This search looks among 11 crystals of space group P3m1 that contain palladium for one whose maximum zone-centre phonon frequency without LO shift is 200.83 cm⁻¹ within 4.00 cm⁻¹, calculating candidates one by one with PBEsol in VASP. The candidates and their bulk moduli, known from earlier calculations, are listed below.

```
candidate  bulk modulus (GPa)
CuPdSnSb                105.2
AgPdSnSb                 89.3
InAuPd2                 141.9
AuPdSnSb                105.6
CoNiPd                  215.6
In3NiPd                 109.5
NiPdSi                  121.4
InAuPdSb                108.3
In2AuPd2                124.0
AgPd2Sn2                118.2
GaAuPdSn                111.5
```

Previous results for crystals of space group P3m1 that contain palladium suggest that their maximum zone-centre phonon frequency without LO shift mostly rises with the bulk modulus, being higher where the bulk modulus is higher. This relation guided which candidates were tried.

The first candidate is InAuPd2, whose maximum zone-centre phonon frequency without LO shift comes out as 210.90 cm⁻¹. The value exceeds the target, so the next candidate has a lower bulk modulus. This is In2AuPd2, with 124.0 GPa, and it gives 208.80 cm⁻¹. With the result too high, the search moves to AgPd2Sn2, whose bulk modulus of 118.2 GPa is lower, and obtains 204.32 cm⁻¹. Since this result lies within the tolerance, the crystal is the one sought, and no further candidates were needed.